The share of P replaced by Sb at which GaInP2 (R3m) reaches a given lattice parameter a

To find the share of P replaced by Sb at which GaInP2 (R3m) has a lattice parameter a of 4.1622 Å (within 0.0300 Å), calculations were run with SevenNet-l3i5 using SevenNet. The settings covered by the runs are 0, 25, 50, 75 and 100 %. No other settings can be checked with this data.

The search starts at 50 %, where the result is 4.3046 Å. Since the value is too high and the direction is not yet known, a second run is made at 100 %. The result is 4.5628 Å. A linear estimate from the last two runs gives about 22 %. The next run is therefore at 25 %, the nearest available setting, and the result is 4.1704 Å. The result is within the tolerance, so the search stops here.

All runs from this section appear in the table that follows, listed in the order they were made.

<table>
<tr><th>share replaced (%)</th><th>a (Å)</th></tr>
<tr><td>50</td><td>4.3046</td></tr>
<tr><td>100</td><td>4.5628</td></tr>
<tr><td>25</td><td>4.1704</td></tr>
</table>